## Tuning the lattice parameter c of ZnCd5SeS5 (P3m1) by pressure

The pressure at which ZnCd5SeS5 (P3m1) has a lattice parameter c of 20.43 Å (tolerance 0.01 Å) is determined from a series of PBE calculations with Quantum ESPRESSO 7.5. Calculations are available only at 0, 0.5, 1 and 1.5 GPa.

Starting at 0 GPa, the value obtained is 20.54 Å. The result is too high. The next setting, 0.5 GPa, was taken on the side indicated by the fact that pressure usually shortens the lattice parameters. It gave 20.48 Å. A straight line through the last two results puts the target near 0.92 GPa. At 1 GPa, the nearest setting available, the value is 20.43 Å. This is within the tolerance of the target, and the search ends.

The following table lists all runs, ordered by time of execution.

```
pressure (GPa)  c (Å)
0               20.54
0.5             20.48
1               20.43
```